Task: among 12 crystals that contain boron, find one with an estimated Vickers hardness of 16.2 GPa, within 0.5 GPa. Each candidate is calculated in turn with PET-OMat-S in UPET 0.3.1.

Each candidate has a known bulk modulus from earlier calculations. See the table.

| candidate | bulk modulus (GPa) |
|---|---|
| B6As2PN3 (P31m) | 187 |
| GaBSbAs (Pmm2) | 73 |
| B7As2P3N2 (Imm2) | 170 |
| Ga2InBAs4 (P3m1) | 64 |
| AlInBSb3 (Cc) | 53 |
| GaBP2 (R3m) | 104 |
| InB5P6 (Cm) | 122 |
| AlB3Sb4 (Amm2) | 74 |
| InBAsP (Ima2) | 83 |
| GaB2SbAs2 (I-4m2) | 88 |
| B7Sb2As2P3 (R3m) | 127 |
| Al2In3BSb3P3 (P31m) | 58 |

Among crystals that contain boron, earlier results link bulk modulus and estimated Vickers hardness. A higher bulk modulus mostly means a higher estimated Vickers hardness. We pick candidates on that basis. GaBSbAs is calculated first. Its estimated Vickers hardness is 6.0 GPa. The value is too low. A higher bulk modulus should help, so we try B7As2P3N2 (170 GPa). It gives 18.2 GPa. Too high. Next is B7Sb2As2P3, whose bulk modulus is lower (127 GPa). The result is 16.5 GPa. This is the crystal we were looking for.